We look among 11 crystals of three elements for one whose minimum direct gap is 5.68 eV, to within 0.10 eV. Each candidate is calculated separately with HSE06@PBE in GPAW. The crystal structures were relaxed beforehand with PBEsol, a different method from the one used here.

The mean atomic mass of every candidate is already known:

| candidate | structure | mean atomic mass (u) |
|---|---|---|
| Sn2P2O7 | P2_1/c | 37 |
| CsAu3S2 | P-3m1 | 131 |
| GaInN2 | P6_3mc | 53 |
| AlB2N3 | P3m1 | 15 |
| Sn2Bi2O7 | Fd-3m | 70 |
| SiSeS | P1 | 46 |
| BiSbS3 | C2 | 85 |
| BaCa2Sb2 | Cmc2_1 | 92 |
| In2BN3 | Cmc2_1 | 47 |
| SiSn3O8 | C2/m | 43 |
| MgSnN2 | R-3m | 43 |

Among crystals of three elements, a higher mean atomic mass has mostly gone with a smaller minimum direct gap in earlier results, so the search uses that.

We start with BiSbS3, which gives 1.83 eV. Below target. Next is Sn2P2O7, with a lower mean atomic mass of 37 u. Result: 4.34 eV. Too low. So next a crystal with a lower mean atomic mass: AlB2N3, whose mean atomic mass is 15 u. It gives 5.64 eV. This is the crystal that was sought, with a value matching 5.68 eV.